### The minimum direct gap of crystals that contain germanium and a search for a chosen value

The question here was which of the 14 crystals that contain germanium reaches a minimum direct gap of 1.52 eV to within 0.09 eV. I used PBE in FLEUR and calculated the candidates one after the other. The crystal structures used here had already been relaxed with PBEsol. Since the mean atomic mass was already available for all candidates, I collected it in this table.

```
candidate              mean atomic mass (u)
Ge2SnSe3 (Cm)                          83.5
Si2Ge (Imm2)                           42.9
Si2Ge (Imma)                           42.9
Si5Ge (C2/m)                           35.5
Au2GeO2 (C2/c)                         99.7
GeSb2O6 (P-31m)                        45.8
GeSnO3 (Amm2)                          47.9
SrMgGe (half-Heusler)                  61.5
GePbTeSe (R3m)                        121.6
In2Ge2O7 (Fd-3m)                       44.3
Si5Ge3 (Cm)                            44.8
Si3GeO8 (Pmmm)                         23.7
CsRbGe2Cl6 (P4/mmm)                    57.6
Ca3GeSe4 (Pm-3m)                       63.6
```

My choice was guided by a trend in earlier results for crystals that contain germanium: those with a higher mean atomic mass mostly have a smaller minimum direct gap.

I began the search with SrMgGe and obtained 0.89 eV.

The value was too low. I therefore picked Si5Ge3, with a lower mean atomic mass of 44.8 u, and got 0.82 eV.

The result of Si5Ge3 went against the trend I had assumed, which means the mean atomic mass does not explain everything. I continued with the remaining candidates. Since the result was below the target, I moved to a lower mean atomic mass and tried Si3GeO8 (23.7 u), which gave 3.95 eV.

Because the result was too high, I looked for a higher mean atomic mass and chose In2Ge2O7 at 44.3 u. I got 1.46 eV.

I took this crystal as the answer, having made four runs.